## Searching crystals of three elements for a target maximum instantaneous d-shell moment

Which of 12 crystals of three elements has a maximum instantaneous d-shell moment of 3.02 μB, within 0.08 μB? The maximum instantaneous d-shell moment is calculated for one candidate at a time with PBEsol+DMFT in w2dynamics 1.1.5 on the bands of Quantum ESPRESSO 7.5. Before these calculations, all crystal structures had been relaxed with r2SCAN. DMFT describes the paramagnet at 600 K. The maximum lasting d-shell moment of each candidate is known from earlier calculations. The table lists it.

| candidate | structure | max. lasting moment of a d shell (μB) |
|---|---|---|
| Fe2NiPt5 | I4/mmm | 2.87 |
| Hf5TiSi4 | P4/m | 0.34 |
| NbAl3Mo4 | P4/mmm | 0.11 |
| BaVO3 | cubic perovskite | 0.47 |
| GaFeCo2 | Heusler | 2.60 |
| LaFeCo | Imma | 1.96 |
| LaFeO3 | R-3c | 4.64 |
| Ti2TaBi | P4/mmm | 0.14 |
| VCdO3 | I4/mcm | 0.51 |
| Ni6PtSn | P4/mmm | 0.36 |
| Nb2CN | Imm2 | 0.10 |
| PdPtSi | half-Heusler | 0.00 |

The candidates are crystals of three elements. In earlier results for such crystals, a larger maximum lasting d-shell moment mostly went with a larger maximum instantaneous d-shell moment. This rule guides the search.

The first calculation, for NbAl3Mo4, gives 1.76 μB.

Since this falls short of the target, the search moves to a larger maximum lasting d-shell moment. LaFeCo has 1.96 μB and gives 2.44 μB.

That is too low. The next candidate has a larger maximum lasting d-shell moment. It is Fe2NiPt5, at 2.87 μB, and it gives 3.01 μB.

This crystal is the one sought. No further candidates need checking.